SiPbTeC (R3m): adjusting pressure to obtain a required volume per atom

This brief records a search for the pressure that brings the volume per atom of SiPbTeC (R3m) to 24.764 Å³, to within 0.100 Å³, using r2SCAN+rVV10 as implemented in the unnamed plane-wave code. Results can be obtained at 0, 1, 2 and 3 GPa. Intermediate or additional settings are not available.

Starting at 0 GPa, the value obtained is 26.598 Å³. At this stage the result is too high. It is known that pressure lowers the volume per atom. The search therefore moves to 1 GPa, where the value is 25.554 Å³. A linear estimate from the last two results places the target near 1.8 GPa. At 2 GPa, the closest setting available, the value is 24.827 Å³. With this result inside the tolerance, the search stops.